The question is at which biaxial strain in its plane the band gap of ScSbTe2Se (single layer) reaches 0.916 eV, within 0.002 eV. I approached it with revTPSS calculations in VASP. The crystal structures had been relaxed with PBEsol before these calculations. Runs are possible at -2.4, -1.2, 0, +1.2 and +2.4 % and at no other settings.

At 0 %, the calculation gives 0.840 eV. This falls short of the target. To find out which direction raises it, a second run at -1.2 % was made, giving 0.916 eV. That is close enough to the target of 0.916 eV, and the search concludes after two runs.